At which biaxial strain in the (001) plane does the in-plane stress of NbBi (I4_1md) come to -2.2 GPa? The tolerance is 0.3 GPa. Runs are done with PBE in VASP. The choice is limited to -1.6, -0.8, +0.8 and +1.6 %. Runs at other settings are not possible.

Starting point: -0.8 %. Result: -1.5 GPa.

More stretching needs more tensile stress. The value so far is too high. So -1.6 % is tried next. It gives -2.3 GPa.

This is close enough. The search is complete after two runs.